Runs with PET-OMAD-S in UPET are used to find the biaxial strain in the (001) plane at which Sc4GeSnTe8 (C222) has a density of 5.64 g/cm³, to within 0.01 g/cm³. Calculations are available only at the following settings: 0, +1, +2 and +3 %.

Starting at +3 %, the result is 5.50 g/cm³. As the result to date is too low, and because stretching a crystal usually lowers its density, the search moves to +1 %. This gives 5.64 g/cm³. The result agrees with the target of 5.64 g/cm³ within the tolerance, so the search stops here.